Goal: find the biaxial strain in the (111) plane at which ZrCu (CsCl type) has a density of 7.537 g/cm³, within 0.020 g/cm³. We use PBE calculations in VASP 6.6.1. The data set covers -3, -1.5, 0, +1.5 and +3 % and no other settings.

We start at 0 %. This gives 7.334 g/cm³.

So far the result is too low. We know that stretching a crystal usually lowers its density. This points to −3 %, which gives 7.532 g/cm³.

This is within the tolerance. The search ends here.